Picking one of the crystals of four elements by its mean nearest-neighbour distance

We look for a mean nearest-neighbour distance of 2.446 Å, within 0.007 Å, among 13 crystals of four elements. The mean nearest-neighbour distance is calculated with Stillinger-Weber in LAMMPS, one candidate at a time.

Here is the mean atomic mass of each candidate. These values are already known.

```
candidate    structure  mean atomic mass (u)
ZnCd2HgS4         Amm2                  77.4
Zn5TeSeS3         C222                  63.0
Cd5Hg2TeS6         R3m                  91.7
Zn3Cd2TeSe4       Imm2                  86.4
Zn2Cd2TeS3        Pmm2                  72.4
Zn10TeSe3S6         P1                  60.5
Zn2CdHg2S5        Imm2                  80.5
Zn3Hg2Se4S         R3m                  94.5
Cd3HgTe2Se2       Pmm2                 118.9
Zn3TeSeS          Imm2                  72.5
Zn3Hg2Se2S3        R3m                  85.1
Cd8TeSe4S3         R3m                  89.9
Zn3Hg3Se5S        P3m1                 102.1
```

To choose, we use what earlier results show for crystals of four elements. Those with a higher mean atomic mass mostly have a larger mean nearest-neighbour distance as well.

First candidate: Zn3TeSeS. Its mean nearest-neighbour distance is 2.457 Å.

This is too high, so we go to a crystal with a lower mean atomic mass. That is Zn2Cd2TeS3, with 72.4 u. Its result is 2.451 Å.

So the search ends here, after two runs. This is the crystal we wanted.